We want the transverse speed of sound of K4ZnP2 (R-3m) at 1.80 km/s, within 0.02 km/s. Calculations with PET-MAD-S 1.6 in UPET tell us which share of K replaced by Rb achieves this. We treat the settings as a discrete list: 25, 50, 75 and 100 %. A run at any value outside this list is not possible.

We start with 100 % and obtain 1.52 km/s. Our first choice is the setting at one end of the range, and the result is too low. Only one side is left to search. We continue with 50 %, which gives 1.81 km/s. The result matches 1.80 km/s within the tolerance, which ends the search.